# Biaxial strain in the (110) plane and the strain normal to the plane of CdO (zinc blende)

The question addressed here is at which biaxial strain in the (110) plane the strain normal to the plane of CdO (zinc blende) comes to 2.45 % within 0.30 %. Calculations with PBEsol in VASP provide the answer. Runs can be carried out at -2, -1, +1 and +2 %, and at no other setting.

At +2 %, the initial run gives -2.58 %. It is known that a crystal that is stretched in a plane usually gets thinner across it. As the result so far is too low, the search moves to -1 %, where the value is 1.34 %.

The last two runs, joined by a straight line, point to roughly -1.8 %. At -2 %, the closest setting that can be used, the result is 2.66 %. The result therefore matches the target of 2.45 % within the tolerance, and no further runs are needed.